The candidates are 10 crystals that contain aluminium, and the target is a band gap of 1.948 eV, within 0.100 eV. Calculations with PBE in ABINIT treat them one at a time. Geometries come from a separate, earlier relaxation with PBEsol. The table gives the known mean atomic mass of every candidate.

| candidate | mean atomic mass (u) |
|---|---|
| AlAgTe2 (I-42d) | 97.5 |
| AlW6SiC4 (P-6m2) | 100.5 |
| TaNbAl6 (Cmmm) | 54.5 |
| AlGaInP3 (P3m1) | 50.7 |
| AlGaBi2 (P3m1) | 128.7 |
| BaAl2SnO6 (I-42m) | 40.6 |
| Al2S3 (R3) | 30.0 |
| Al2O3 (R3m) | 20.4 |
| YAl4GaN6 (Cm) | 29.2 |
| Sc3AlGa4P8 (Fmm2) | 43.0 |

For crystals that contain aluminium, earlier results link a higher mean atomic mass with a smaller band gap in most cases, which indicates where to look next.

The first candidate is BaAl2SnO6, with a band gap of 0.910 eV.

The next candidate, Al2O3, has a lower mean atomic mass of 20.4 u, chosen because the last result was too low. Its result is 4.233 eV.

A straight line through the last two results puts the target at a mean atomic mass of about 34.3 u. Of the remaining candidates, Al2S3 comes nearest with 30.0 u and gives 1.967 eV.

This is the crystal that matches 1.948 eV, found after three runs.